### Finding the pressure that gives SrF2 (fluorite) a desired density

This section seeks the pressure at which SrF2 (fluorite) attains a density of 4.8 g/cm³, to within 0.1 g/cm³, using PBEsol as implemented in GPAW 26.7.0. Calculations are available only at 0, 5, 10, 15 and 20 GPa, so the answer can be given only in terms of these settings.

The search begins at 0 GPa, where the calculation yields 4.4 g/cm³.

The present value is too low. Given that pressure raises the density, the appropriate step is towards 5 GPa, and the run at that setting returned 4.6 g/cm³.

Drawing a straight line through the two most recent runs places the target at roughly 10.0 GPa, so the next run is made at the nearest available setting, 10 GPa, and gives 4.8 g/cm³.

Since this agrees with the target of 4.8 g/cm³ within the tolerance, no further runs are needed.